### Finding the pressure that gives TlBiS2 (R-3m) a target minimum optical phonon frequency

At which pressure does the minimum optical phonon frequency of TlBiS2 (R-3m) come to 45.19 cm⁻¹, within 1.00 cm⁻¹? Calculations with PBEsol in VASP answer the question. A run is possible at 0, 2, 4 and 6 GPa, and at no setting in between or beyond.

The first run, at 0 GPa, gives 42.86 cm⁻¹.
A value that is too low at the outermost setting leaves only one direction open. The search therefore tries 2 GPa next and obtains 49.11 cm⁻¹.
No setting meets the target. The results at 0 GPa and 2 GPa, two neighbouring settings, bracket 45.19 cm⁻¹, but neither lies within the tolerance. The closest is 0 GPa, with 42.86 cm⁻¹, and a straight line between the two results reaches the target at about 0.7 GPa.